### Finding the biaxial strain in the (0001) plane that gives CdS (P3m1) a chosen strain normal to the plane

At which biaxial strain in the (0001) plane does the strain normal to the plane of CdS (P3m1) come to 0.7 %, within 0.1 %? Calculations with Stillinger-Weber in LAMMPS answer this. Runs are available only at the following settings: -3, -1.5, +1.5 and +3 %.

The search starts at +1.5 %, which gives −0.7 %. At this point the value is too low. We know that a crystal that is stretched in a plane usually gets thinner across it. Following that, the next choice is −3 %, and the result is 1.4 %.

A straight line through the last two runs reaches the target at about −1.5 %. The nearest available setting is −1.5 %, which gives 0.7 %. That is within the tolerance of the target, so the search ends after three runs in total.

The following table gathers every run described so far, listed in the order they were done.

```
strain (%)  normal strain (%)
1.5                      −0.7
−3                        1.4
−1.5                      0.7
```